### Crystals that contain mercury screened for a target formation energy

The question addressed here is which of 8 crystals that contain mercury reaches a formation energy of -0.4422 eV/atom, with a tolerance of 0.0090 eV/atom. It is answered by calculating the formation energy with LDA in CP2K, candidate by candidate. The following table lists the candidates together with their mean atomic mass, which is already known.

```
candidate          mean atomic mass (u)
Cd3HgSe4 (R3m)                    106.7
ZnHg3Te4 (P-43m)                  147.2
HgPb5TeSe5 (P3m1)                 146.6
Cd2HgTe2Se (P3m1)                 126.6
Zn5HgTeSe5 (P3m1)                  87.5
Zn2Hg2Te3Se (Pm)                  124.2
HgCdTe2 (R3m)                     142.1
HgPbSb2Te5 (P3m1)                 143.3
```

Earlier results for crystals that contain mercury show that those with a higher mean atomic mass mostly have a higher formation energy. This trend guides the choice of the next candidate.

Zn5HgTeSe5 is taken as the starting candidate, and its formation energy is found to be -0.5268 eV/atom.

With the value too low, Cd3HgSe4 is chosen next for its higher mean atomic mass of 106.7 u. The calculation returns -0.4458 eV/atom.

The result is within the tolerance, and the search ends with this crystal.